**Which biaxial strain in the (0001) plane gives Mg6ZnO7 (R-3m) the density we want?**

Calculations with rigid-ion Morse, run in LAMMPS, are used here to find the biaxial strain in the (0001) plane that brings the density of Mg6ZnO7 (R-3m) to 3.990 g/cm³ within 0.010 g/cm³. Not every setting is open to calculation. Runs can be carried out at -1.2, 0, +1.2 and +2.4 % only.

The first run, at 0 %, gives 4.053 g/cm³.

It is well established that stretching a crystal usually lowers its density. Given that the current value is too high, +2.4 % is the natural next choice, and it yields 3.925 g/cm³.

A straight line through the last two runs reaches the target at about +1.2 %. The nearest available setting is +1.2 %, which gives 3.987 g/cm³.

That meets the target within the tolerance, so no further runs are needed.